### Finding the pressure at which HfW3Mo2N6 (C2/m) reaches a target density

Problem: for HfW3Mo2N6 (C2/m), which pressure brings the density to 13.21 g/cm³ within 0.01 g/cm³? Each trial is a SevenNet-l3i5 calculation in SevenNet 0.13.0. We may compute the crystal at 0, 2, 4 and 6 GPa and at no other setting.

A first run at 4 GPa yields 13.39 g/cm³.
The value is too high. We know that pressure raises the density, so 0 GPa is the setting to try, and it yields 13.21 g/cm³.
The result meets the target 13.21 g/cm³ within the tolerance, so no further run is needed.